The question was at which shear strain between [100] and [010] the band gap of B6P5N (Cm) reached 1.30 eV, within 0.01 eV. We answered it with r2SCAN calculations in GPAW. We could run the calculations at 0, +1.5, +3 and +4.5 % and at no other settings.

A first run at +1.5 % came out at 1.40 eV.

That was too high. One run did not show which way to go, so we tried +3 %. It gave 1.30 eV.

That met the tolerance. The search was over after two runs.